We are looking for a crystal among 8 crystals of space group Imma that contain oxygen whose effective electron mass is 0.751 mₑ, give or take 0.020 mₑ. Each candidate is calculated separately with PBE in SIESTA.

For each candidate, the band gap is known from previous calculations:

| candidate | band gap (eV) |
|---|---|
| Y2NbBiO7 | 2.12 |
| SrSnO3 | 1.34 |
| GeSnO2 | 0.83 |
| Y2BiSbO7 | 2.61 |
| MgSnO2 | 1.76 |
| ZnSnO2 | 1.54 |
| Y2TaBiO7 | 2.17 |
| MgZnSnO4 | 0.79 |

Earlier results for crystals of space group Imma that contain oxygen show that those with a larger band gap mostly have a larger effective electron mass. We use this to guide the choice.

The first candidate is GeSnO2, and its effective electron mass comes out as 0.362 mₑ.

We are below the target. The next crystal, Y2NbBiO7, has a larger band gap (2.12 eV) and gives 0.759 mₑ.

With this result, the crystal we were after has been found.